Which pressure brings the mean nearest-neighbour distance of Ag (fcc) to 2.849 Å? We accept results within 0.002 Å. Each run is done with LAMMPS at the EAM level. Only the settings 0, 1.5, 3, 4.5 and 6 GPa are available for runs.

The search begins at 0 GPa, with a result of 2.892 Å. So far the result is too high. From physics, pressure usually brings the atoms closer together. The next setting is chosen on the side this points to. 1.5 GPa gives 2.879 Å.

The last two runs suggest, by a straight line, a setting of about 5.0 GPa. The closest we can use is 4.5 GPa. It gives 2.854 Å. We moved in the right direction but fell short. So we go on to 6 GPa. The result is 2.843 Å. The target of 2.849 Å lies between the results for 4.5 GPa and 6 GPa. These two settings are neighbours. Neither result falls within the tolerance. The nearest is 4.5 GPa, at 2.854 Å. A linear estimate puts the matching setting at about 5.2 GPa.